# Dependence of the mean nearest-neighbour distance of MgZnO2 (P3m1) on pressure

Calculations with SevenNet-l3i5 in SevenNet are used to find the pressure that gives MgZnO2 (P3m1) a mean nearest-neighbour distance of 1.986 Å, with a tolerance of 0.002 Å. Runs are available at 0, 1.5, 3 and 6 GPa and at no intermediate or further settings.

The first run, at 0 GPa, gives 1.999 Å. So far the result is too high. From physics, pressure usually brings the atoms closer together. Accordingly, 3 GPa was run next, and it gave 1.983 Å. The next setting, 1.5 GPa, lies between 0 GPa and 3 GPa, where the results are on either side of the target. It gives 1.991 Å. The search ends without a setting that fits. Between 1.5 GPa and 3 GPa, two neighbouring settings, the result passes 1.986 Å, yet neither is close enough. The best is 3 GPa at 1.983 Å. Interpolating linearly gives about 2.4 GPa for the target.